**Locating the strain along [1-100] under uniaxial stress at which ReMoSe2S2 (P-6m2) attains a prescribed volume per atom**

This section follows a search for the strain along [1-100] under uniaxial stress that gives ReMoSe2S2 (P-6m2) a volume per atom of 18.11 Å³, within 0.01 Å³, the volume per atom being calculated with PBE+D3(BJ) in VASP. At our disposal are runs at the settings -1, -0.5, 0, +0.5 and +1 % and at no others, and it is within this set that the answer has to be found.

We begin at 0 %, where the calculation gives 18.00 Å³. It is known that stretching a crystal usually gives it more volume. With the current value too low, this fixes the side on which the search must continue, and the run with +0.5 % returned 18.05 Å³. On a linear estimate based on the last two runs the target lies at roughly +1.10 %. Of the settings available, +1 % comes closest, and there the result is 18.10 Å³. This meets the target: at +1 % the result is 18.10 Å³, after three runs in all.